## A search over crystals of three elements for a set elastic constant C11

The task is to find, among 13 crystals of three elements, a crystal whose elastic constant C11 is 95.9 GPa. A deviation of 10.0 GPa is allowed. The calculations use PBEsol in VASP, one crystal after another.

Each candidate's volume per atom is known from earlier calculations and is shown in the table.

```
candidate,structure,volume per atom (Å³)
PdAsS,P2_13,17.3
MgHgSe2,P6_3mc,27.6
ZrTaB2,P4/mmm,12.9
HfAgSn,half-Heusler,23.8
Cd3HgTe4,P-43m,34.3
Cu2AgN,P4/mmm,15.1
Li2AgGe,Heusler,14.5
TaNbC2,R-3m,11.0
ZrTiSi,P-62m,17.2
Al8Pt5Ru3,Pm-3m,13.7
AgInTe2,P-4m2,33.0
NaYSe2,R-3m,24.9
Rb4ZrSe4,P-43m,36.9
```

To choose, we look at earlier results for crystals of three elements. There, a lower elastic constant C11 mostly goes with a larger volume per atom. Start with ZrTaB2. Its elastic constant C11 is 376.1 GPa. Too high. We move to a larger volume per atom and choose MgHgSe2 (27.6 Å³). This gives 70.8 GPa. The last two results define a straight line. On it, the target falls at a volume per atom of about 26.4 Å³. NaYSe2 comes closest, with 24.9 Å³, and gives 92.1 GPa. This crystal is the one we were looking for.